# Searching crystals that contain selenium for a target minimum direct gap

This search goes through 12 crystals that contain selenium one at a time, calculating the minimum direct gap with HSE03 in VASP 6.6.1, until one reaches 1.279 eV within 0.060 eV. The geometries used here come from an earlier relaxation with PBE+D3(BJ).

Known values of the mean atomic mass for the candidates are as follows.

| candidate | mean atomic mass (u) |
|---|---|
| AlSbTeSe2 (R3m) | 86.86 |
| BiSbTeSe2 (R3m) | 123.26 |
| MoSe2 (P6_3/mmc) | 84.63 |
| MoSeS (P-6m2) | 68.99 |
| SbAsTeSe2 (R3m) | 96.44 |
| GaInSeS (R3m) | 73.89 |
| Sn2SeS3 (Pmc2_1) | 68.76 |
| SiSeS (P3m1) | 46.37 |
| W3MoSe2S6 (Cm) | 83.15 |
| GaIn3Se4 (Pm) | 91.26 |
| W2Mo2SeS7 (P3m1) | 71.91 |
| Sb2Se3 (Pnma) | 96.09 |

Earlier results for crystals that contain selenium suggest that the minimum direct gap is mostly smaller where the mean atomic mass is higher, and the search uses this as a guide. The search starts with SbAsTeSe2, giving 0.456 eV. Since the value falls short, we chose MoSeS, with a lower mean atomic mass of 68.99 u, and obtained 1.189 eV. Linearly, the target should lie at a mean atomic mass of about 65.62 u. The nearest remaining crystal is Sn2SeS3 (68.76 u), which gives 1.388 eV. The search ends without a match. Judging by the results so far and the rule that guided the search, the crystal sought should have a mean atomic mass between 68.76 u and 68.99 u, but none of the untried candidates falls within that range. The closest result was that of MoSeS, at 1.189 eV.